We next determine the thickness of a film with (110) faces that gives Mg2ZnCdO4 (P4mm) an ionisation energy of 4.80 eV, within 0.02 eV, through a series of PBEsol calculations in Quantum ESPRESSO. Runs are available at 4.4, 6.6, 8.8 and 11 Å and at no other settings.

Beginning at 6.6 Å, we find 4.85 eV.

Since the result is too high and one run alone does not show the direction, a second run followed at 4.4 Å. It yields 5.01 eV.

The last step went the wrong way, so the next run is on the other side, at 11 Å. It gives 4.65 eV.

The target lies between the results at 6.6 Å and 11 Å, so we ran next at 8.8 Å, between the two. It gives 4.81 eV.

This is close enough to 4.80 eV to satisfy the tolerance, and the search stops at this point.